The task: find one of 13 crystals of four elements whose minimum direct gap is 1.341 eV, within 0.100 eV. We calculate candidates one by one with rSCAN in VASP 6.6.1. All structures are first relaxed with LDA. Only then do we compute the values. The mean atomic mass needs no new calculation. The table shows it for each candidate.

| candidate | structure | mean atomic mass (u) |
|---|---|---|
| Al3GaIn2N6 | P3m1 | 38.70 |
| Ba2HfPbO6 | P4/mmm | 75.63 |
| Sr2MgWO6 | I4/m | 47.94 |
| ZnCu2SiSe4 | I-42m | 67.06 |
| Ca4SiIBr3 | P-43m | 61.67 |
| SnPbBi2O6 | R3 | 83.99 |
| Hf2SiGeO8 | I-4 | 48.81 |
| MgZn3CdS5 | R3m | 49.32 |
| MgZn3PbS5 | R3m | 58.79 |
| MgZn3HgS5 | R3m | 58.13 |
| ScNbCo2Sb2 | R3m | 83.21 |
| ZnCu2SiTe4 | I-42m | 91.37 |
| Mg2SiGeN4 | Pc | 25.67 |

The choice follows a trend from earlier results for crystals of four elements: a higher mean atomic mass mostly comes with a smaller minimum direct gap.

Mg2SiGeN4 goes first. It gives 4.395 eV. This is too high. So we pick a crystal with a higher mean atomic mass: Ca4SiIBr3, with 61.67 u. It gives 0.791 eV. The last two results give a linear estimate: a mean atomic mass of about 56.18 u. We take MgZn3HgS5, at 58.13 u, as the nearest remaining candidate. It gives 1.553 eV. The result lies above the target. The next candidate needs a higher mean atomic mass. We take MgZn3PbS5 (58.79 u) and get 1.411 eV. This is the crystal we are looking for, so the search ends.